# Films that contain tin: locating a target surface energy

Which of 11 films that contain tin has a surface energy of 0.760 J/m², within 0.040 J/m²? Candidates are calculated one after another with SevenNet-l3i5 in SevenNet 0.13.0. Below, the mean nearest-neighbour distance of each candidate is given as found in earlier calculations.

| candidate | crystal structure | film | mean nearest-neighbour distance (Å) |
|---|---|---|---|
| Ba2SnPbO6(100) | I4/m | 11.8 Å | 2.204 |
| Mg2SnO4(100) | Pbam | 7.8 Å | 2.010 |
| Sr2TiSnO6(100) | I4/m | 5.7 Å | 2.028 |
| Sn7Se5S2(110) | C2/m | 8.1 Å | 2.720 |
| Cd2SnO4(010) | Pbam | 14.9 Å | 2.140 |
| Ag3Sn(100) | Pmmn | 9.8 Å | 2.968 |
| ZnSnO3(0001) | R-3 | 9.4 Å | 2.004 |
| Mg2Sn(111) | antifluorite | 7.8 Å | 2.884 |
| Si2GeSnC2(100) | Imm2 | 4.7 Å | 1.995 |
| SnPbTe2(110) | P4/mmm | 12.7 Å | 3.052 |
| PtSn4(110) | Ccce | 5.6 Å | 2.737 |

Among films that contain tin, a larger mean nearest-neighbour distance has mostly gone with a lower surface energy in earlier results, and the search uses this to choose. For Sr2TiSnO6(100), the first candidate, the calculation gives 0.833 J/m². Since the result exceeds the target, Cd2SnO4(010) follows, its mean nearest-neighbour distance being larger at 2.140 Å. The result is 0.785 J/m². With this result, the crystal sought has been found, and the search stops after two runs.